The aim is to find, among 17 films with (100) faces, a crystal whose ionisation energy comes to 6.00 eV within 0.20 eV. The ionisation energy of one candidate at a time is calculated with HSE06 in VASP. Structural relaxation was done in a separate, earlier step with PBE, and the values here were computed on the resulting structures. The following table lists the candidates together with their band gap, which earlier calculations had already provided.

```
candidate	crystal structure	film	band gap (eV)
Si3Ge2Sn(100)	Imm2	4.1 Å, H-capped	2.302
SnO2(100)	Pbcn	7.2 Å	2.538
Pb5Te2Se3(100)	C2/m	19.4 Å	1.032
K4NaCl5(100)	C2/m	12.8 Å	4.720
K2PdAs2(100)	Cmcm	13.2 Å	1.062
PbSbBrO2(100)	I4mm	5.9 Å	1.875
Pb5Se4S(100)	Immm	8.7 Å	1.750
Ga3InO6(100)	–	12 Å, In at the surface	3.558
AlGaInAs3(100)	Imm2	6.2 Å	0.860
Al5SbAsP3(100)	–	8 Å, Sb at the surface	1.901
SiSn(100)	Pmma	10.5 Å, H-capped	1.458
Li4AgCl5(100)	I4/mmm	3.7 Å	4.751
TiSiO4(100)	Cmmm	12.6 Å	2.867
Sc2GeTe2Se2(100)	Imm2	8.5 Å	1.122
GeSnO4(100)	P-42_1m	7.0 Å	3.135
Al2O3(100)	C2/m	11.6 Å	5.982
In3SbAsP(100)	Imm2	11.1 Å	1.041
```

Earlier results for films with (100) faces show that those with a larger band gap mostly have a higher ionisation energy, and this guided the choice of candidates.

1. The search begins with Pb5Te2Se3(100), and the calculation gives 5.03 eV.
2. The value falls short, so Al5SbAsP3(100) is calculated next, as its band gap of 1.901 eV is larger. This gives 5.90 eV.

That result matches the target of 6.00 eV, so this crystal is the one that was sought.